### Tuning the band gap of Hf2SeS3 (P3m1) through the biaxial strain in the (0001) plane

The question here is which biaxial strain in the (0001) plane brings the band gap of Hf2SeS3 (P3m1) to 0.698 eV within 0.040 eV. It is answered with rev-vdW-DF2 calculations in VASP. The crystal structures had been relaxed with PBE+D3(BJ) before these calculations. At settings other than -3, -1.5, 0, +1.5 and +3 %, no runs could be done.

The first run, at 0 %, gives 0.460 eV. This lies below the target. To find out which way to go, a second run is made at −3 %, and it gives 0.000 eV. The last two runs give a linear estimate of about +1.6 %. The nearest setting to this is +1.5 %, where the result is 0.685 eV. The difference from the target is within the tolerance, and the search was complete after three runs.

The complete set of runs, in the order in which they were made, is shown in the table below.

| strain (%) | band gap (eV) |
|---|---|
| 0 | 0.460 |
| −3 | 0.000 |
| 1.5 | 0.685 |